### Locating a prescribed surface energy within films that contain indium

Among 9 films that contain indium, one with a surface energy of 0.585 J/m², within 0.040 J/m², is wanted. Calculations with PBEsol in Quantum ESPRESSO treat one candidate at a time.

The table below lists the mean nearest-neighbour distance of each candidate, as known from earlier calculations.

| candidate | crystal structure | film | mean nearest-neighbour distance (Å) |
|---|---|---|---|
| InS(010) | Pnnm | 5.3 Å | 2.6400 |
| AlIn3N4(11-20) | P3m1 | 5.1 Å | 1.9943 |
| GaInO3(10-10) | P6_3/mmc | 11.5 Å | 1.9694 |
| AlGaIn2N4(11-20) | R3m | 6.7 Å | 1.9430 |
| InPd(110) | CsCl type | 6.9 Å | 2.7572 |
| VInC2(10-10) | P6_3mc | 11.8 Å | 1.9448 |
| In5SbP4(100) | I-4m2 | 8.5 Å | 2.5541 |
| ScInO3(11-20) | P3m1 | 11.8 Å | 2.0703 |
| AlIn2As3(11-20) | P3m1 | 6.3 Å | 2.5366 |

Among films that contain indium, a larger mean nearest-neighbour distance has in earlier results mostly gone together with a lower surface energy. The search draws on this tendency.

1. Starting with GaInO3(10-10), we obtain 1.047 J/m².
2. Since the value is too high, the next candidate should have a larger mean nearest-neighbour distance. For AlIn2As3(11-20) (2.5366 Å), the result is 0.630 J/m².
3. The last two results define a straight line. It reaches the target at a mean nearest-neighbour distance of roughly 2.5978 Å, so InS(010), at 2.6400 Å, is next. Its value is 0.606 J/m².

This value is close enough to the target of 0.585 J/m². The search among the crystals ends here.